Question for this entry: which of the 12 crystals that contain selenium reaches a minimum direct gap of 1.482 eV (within 0.060 eV)? Each candidate gets its own PBEsol calculation in PySCF 2.15.1.

Candidates with their mean atomic mass, known in advance:

```
candidate           mean atomic mass (u)
Ge2SnSe2S (P3m1)                    75.7
Zn4SeS3 (Pm)                        54.6
NbCu3Se4 (P-43m)                    74.9
Cd5Te4Se (R3m)                     115.1
CdSe (zinc blende)                  95.7
Cs2Se3 (Cmc2_1)                    100.5
Y2Se2S (P-6m2)                      73.6
K2Sn2Se5 (C2/c)                     78.9
Hf2Sn2SeS7 (P1)                     74.8
Pb4SeS3 (Pm)                       125.5
InSe (Pnnm)                         96.9
ZnCdSeS (P3m1)                      72.2
```

For crystals that contain selenium, earlier results suggest that when the mean atomic mass is higher, the minimum direct gap is mostly smaller. That guides my next pick.

For Cd5Te4Se, the first candidate, the result is 0.344 eV.

Below target. Next candidate: Ge2SnSe2S, mean atomic mass 75.7 u, which is lower. It gives 0.205 eV.

I expected Ge2SnSe2S to come closer, but it moved away. The mean atomic mass does not tell the whole story. To bring the value up I chose Zn4SeS3, whose mean atomic mass of 54.6 u is lower. Its result is 1.697 eV.

That is too high, so next is a crystal with a higher mean atomic mass: Y2Se2S, at 73.6 u. It gives 1.471 eV.

Close enough to 1.482 eV. This is the one.